Here the candidates are 14 crystals that contain zinc, and the target is a band gap of 2.8 eV within 0.2 eV. We compute it with r2SCAN0 in VASP for one crystal at a time. The structures used here were not relaxed with the same method: they had been relaxed with PBEsol beforehand.

For each candidate we already have the mean atomic mass, which is shown here.

```
candidate,mean atomic mass (u)
MgZnO2 (Cmmm),30.42
La2ZnSnO6 (R-3),55.79
La2ZrZnO6 (R-3),53.04
ZnS (wurtzite),48.72
ZnO (rock salt),40.69
MgZn2CdO4 (Amm2),41.43
ZnF2 (P3_121),34.46
Ta2Zn2O7 (Fd-3m),54.97
ZnCd2Hg2Se5 (Imm2),108.62
Zn3CdSe4 (P-43m),78.05
ZnCd2Hg2Te5 (Imm2),132.94
BaZnF4 (R-3m),46.45
Zn4TeSeS2 (Pm),66.53
ZnIn2Se4 (Ama2),87.27
```

In earlier work on crystals that contain zinc, crystals with a higher mean atomic mass mostly had a smaller band gap. We rely on this trend, within crystals that contain zinc, to pick the next candidate.

For ZnCd2Hg2Te5, the first crystal we calculate, the band gap is 1.6 eV.

As the value falls short of the target, the next candidate is chosen with a lower mean atomic mass. This is ZnCd2Hg2Se5 (108.62 u), which yields 1.7 eV.

With the value too low, the next choice is ZnIn2Se4, which has a lower mean atomic mass of 87.27 u and gives 2.7 eV.

This is the crystal that meets the target of 2.8 eV, so the search is complete.